**Finding the share of Sc replaced by Al that gives ScInN2 (P2/m) its wanted lattice parameter c**

This search asks at which share of Sc replaced by Al ScInN2 (P2/m) reaches a lattice parameter c of 7.92 Å, within 0.03 Å. VASP 6.6.1 with r2SCAN supplies the values. The available runs use 0, 33.3, 66.7 and 100 %, and nothing lies in between.

Starting at 100 %, we find 7.56 Å. The search starts at the end of the available range, but the value there is too low. As a result, every remaining candidate lies on one side, and 33.3 % comes next. It yields 7.83 Å. A linear estimate gives about 11 %. Since 0 % is the nearest available setting, we run it and get 7.97 Å. The target of 7.92 Å lies between the results for 0 % and 33.3 %, two neighbouring settings, but neither result falls within the tolerance. The closest is 0 %, with 7.97 Å. A straight line between the two results reaches the target at about 12 %.